**Searching crystals of space group R3m for a given mean nearest-neighbour distance**

We have 10 crystals of space group R3m and want the one whose mean nearest-neighbour distance is 2.197 Å, give or take 0.030 Å. Using HISS in the unnamed code, we compute the mean nearest-neighbour distance candidate by candidate. The mean atomic mass is already known for every candidate, as listed below.

```
candidate,mean atomic mass (u)
Al2GaIn2Sb5,96
Al2GaIn2As5,73
GaCdBiTe,130
ZnInAsTe,96
TaNbCN,75
Al2GaIn2P5,51
BiSb,165
ScSbO3,43
Al2GaIn2N5,42
HfTaCN,96
```

The choice is guided by earlier results for crystals of space group R3m, in which those with a higher mean atomic mass mostly have a larger mean nearest-neighbour distance.

The first candidate, BiSb, comes out at 2.967 Å.

Since the result is above the target, we pick TaNbCN, with a lower mean atomic mass of 75 u. Result: 2.170 Å.

So this is the crystal we wanted, and the search ends here.